### Using the share of Cu replaced by Ta to bring the distance to the site's neighbours of Al2Cu (I4/mcm) to a wanted value

Suppose we need Al2Cu (I4/mcm) with a distance to the site's neighbours of 2.554 Å, within 0.006 Å. Which share of Cu replaced by Ta achieves this? Calculations with MACE-MPA-0 in MACE 0.3.16 will tell. Calculations are available only at the following settings: 0, 6.25, 12.5 and 25 %.

The first run, at 25 %, gives 2.667 Å. Here the first result is too high, and it came from an extreme setting. That leaves settings on one side only. Taking 6.25 % next, we obtain 2.651 Å. Continuing in the same direction to 0 % gives 2.556 Å. We have reached the target of 2.554 Å within the tolerance, so we stop.